The question addressed here is which of 10 crystals that contain silicon has an elastic constant C12 of 41.3 GPa, within 4.0 GPa. The elastic constant C12 is calculated for one candidate at a time with HSE06 in VASP.

The volumes per atom of the candidates are known from previous calculations and are given below.

| candidate | structure | volume per atom (Å³) |
|---|---|---|
| MgSiAs2 | I-42d | 23.3 |
| CdSiSb2 | I-42d | 30.2 |
| SiC | P6_3mc | 10.3 |
| SiO2 | I-42d | 15.5 |
| MgSiP2 | I-42d | 20.7 |
| NbCoSi | half-Heusler | 14.3 |
| TaIrSi | half-Heusler | 17.1 |
| Ga2CdSiAs4 | I-42m | 23.4 |
| SiGe | P6_3mc | 21.3 |
| Hf2SiGeO8 | I-4m2 | 11.1 |

The choice of candidates rests on earlier findings for crystals that contain silicon, according to which their volumes per atom and elastic constants C12 mostly vary in opposite directions.

The search begins with MgSiAs2, for which the calculation gives 46.8 GPa. This result is too high, so a crystal with a larger volume per atom is taken next: Ga2CdSiAs4, whose volume per atom is 23.4 Å³. It gives 50.0 GPa. For Ga2CdSiAs4, the result moved away from the target in spite of the rule of thumb. Evidently the volume per atom is not all that matters, and further candidates are considered. As the result is too high, CdSiSb2 is chosen next, its volume per atom of 30.2 Å³ being larger. It produces 38.5 GPa. The result matches the target of 41.3 GPa, so this crystal is the one sought, found after three runs.